The aim of this part of the work was to locate the biaxial strain in the (001) plane for which the mean nearest-neighbour distance of Zr3HfO8 (P-4m2) equals 2.0760 Å within a tolerance of 0.0010 Å. The calculations were carried out with PBEsol in VASP 6.6.1. Since runs are possible only at 0, +0.75, +1.5 and +2.25 %, the answer is restricted to these values.

The first calculation, at +0.75 %, gives 2.0789 Å.

It is known that stretching a crystal usually moves its atoms apart. As the current result was too high, this pointed to 0 % as the next setting, and the run there gave 2.0719 Å. The search ended without a suitable setting. The results for the neighbouring settings 0 % and +0.75 % bracket the target of 2.0760 Å, but neither lies within the tolerance. The closer of the two is +0.75 %, at 2.0789 Å, and linear interpolation between them places the target at about +0.44 %.